Target in-plane stress for CoNi2PdSi8 (Cm): a search over biaxial strain in the (001) plane

Using VASP with r2SCAN, the search determines the biaxial strain in the (001) plane at which the in-plane stress of CoNi2PdSi8 (Cm) equals −1.8 GPa, within a tolerance of 0.3 GPa. The available settings are -1.6, -0.8, +0.8 and +1.6 %, and runs at any other setting are not possible.

A first calculation at −1.6 % yields −3.6 GPa. It is known that more stretching needs more tensile stress. With the value so far too low, the workflow continues on the side this indicates and calculates +0.8 %, which yields 1.6 GPa.

Following a straight line through the previous two runs, the target should lie near −0.77 %. The nearest setting that can be used is −0.8 %, and it yields −1.7 GPa. With this, the target of −1.8 GPa is met within the tolerance, and no further runs are needed.